Finding a crystal with a set Debye temperature among crystals that contain cadmium

One of 9 crystals that contain cadmium is wanted whose Debye temperature is 237.7 K within 4.0 K. The Debye temperature comes from PET-OMat-S runs in UPET, one crystal per run.

The volume per atom of each candidate is known from earlier calculations:

```
candidate     structure  volume per atom (Å³)
Cd2TeS           P4/mmm                  25.1
CdCuAgSiSe4         I-4                  24.7
LiLaCdP2           Pmmm                  20.2
ZnCdC2S6            R-3                  19.2
Cd4SnSe3S2         R-3m                  23.4
Cs4CdPb3Br12      Im-3m                  41.3
Nb2ZnCdO7            C2                  15.2
CdNi4HgO8         I-4m2                  11.7
CdSnPbS3           P3m1                  24.2
```

The volume per atom serves as a guide here, since earlier results for crystals that contain cadmium show that a larger volume per atom mostly comes with a lower Debye temperature. The calculation for CdCuAgSiSe4, the first candidate, yields 222.3 K. The value falls short of the target, so the next candidate has a smaller volume per atom. Cd4SnSe3S2, at 23.4 Å³, gives 239.7 K. The crystal fits the target 237.7 K. The search is finished.